The question was what pressure brings the density of states near the Fermi level of La3Ag (P6_3/mmc) to 1.25 states/eV per atom, give or take 0.01 states/eV per atom. I searched for the answer with PBEsol in VASP 6.6.1. Runs are possible only at 0, 1, 2 and 3 GPa.

My first run, at 2 GPa, gave 1.22 states/eV per atom. Since the value was too low and one run says nothing about the direction, I checked 0 GPa too and found 1.29 states/eV per atom. A linear estimate from the two latest runs gives about 1.1 GPa. The nearest available setting is 1 GPa, and there the result was 1.25 states/eV per atom. Close enough to the target, so I stopped here.